Among 8 crystals that contain boron, we seek one with a band gap of 4.71 eV ± 0.20 eV, computing candidates in turn with HSE06 using VASP. For guidance, the mean atomic mass of each candidate is listed:

```
candidate,mean atomic mass (u)
Ga3BAs4 (Amm2),64.96
GaBAs2 (P-4m2),57.59
BP (zinc blende),20.89
BN (Fmm2),12.41
GaBAs2 (I-42d),57.59
Sc3BN4 (P3m1),25.21
BN (zinc blende),12.41
Ga2BAs3 (P3m1),62.50
```

The choice is guided by earlier results for crystals that contain boron: those with a higher mean atomic mass mostly have a smaller band gap.

The calculation begins with Sc3BN4 and yields 2.85 eV. This is too low, so a crystal with a lower mean atomic mass follows: BN (Fmm2) (12.41 u), giving 4.68 eV. The search stops here: this is the crystal sought.